Which of the 12 crystals that contain zirconium has a Young's modulus of 171.86 GPa, within 9.00 GPa? To answer this, candidates were calculated one after another with MACE-MPA-0 in MACE. The table below gives the volume per atom of every candidate as known from previous calculations.

| candidate | volume per atom (Å³) |
|---|---|
| Ba4ZrHf2TiO12 (I4/mmm) | 14.554 |
| ZrHfGe2O8 (C2/m) | 11.369 |
| ZrIr3 (Cu3Au type) | 15.880 |
| Zr4MnAl7 (Amm2) | 17.434 |
| ZrHfTiN3 (I4mm) | 11.305 |
| ZrHfCoP (P2_1/m) | 16.294 |
| ZrNb2WN4 (P3m1) | 11.051 |
| ZrNbGe2 (Immm) | 17.967 |
| ZrTiSe3S (Amm2) | 24.111 |
| ZrSiO4 (P-42_1m) | 10.450 |
| Zr2InN3 (Immm) | 12.521 |
| ZrNbVN3 (I4mm) | 10.922 |

The selection relied on a trend seen in earlier results for crystals that contain zirconium, in which a larger volume per atom usually accompanies a lower Young's modulus.

We began with ZrNbVN3, for which the Young's modulus was calculated to be 259.61 GPa. Since the value was too high, Ba4ZrHf2TiO12 was calculated next, its volume per atom of 14.554 Å³ being larger. The result was 234.73 GPa. A straight line through the last two results places the target at a volume per atom of about 23.732 Å³. Of the remaining candidates, ZrTiSe3S (24.111 Å³) comes closest, and it gave 60.27 GPa. Linear estimation from the two most recent results points to a volume per atom of about 17.998 Å³. Among the remaining crystals, ZrNbGe2, with 17.967 Å³, is closest and gave 118.88 GPa. With the result below the target, the search moved to ZrIr3, whose volume per atom is smaller at 15.880 Å³, and obtained 409.90 GPa. A linear estimate based on the two latest results puts the target near a volume per atom of 17.587 Å³. The nearest remaining candidate is Zr4MnAl7, with 17.434 Å³, which yielded 175.95 GPa. This crystal thus satisfies the target of 171.86 GPa and concludes the search.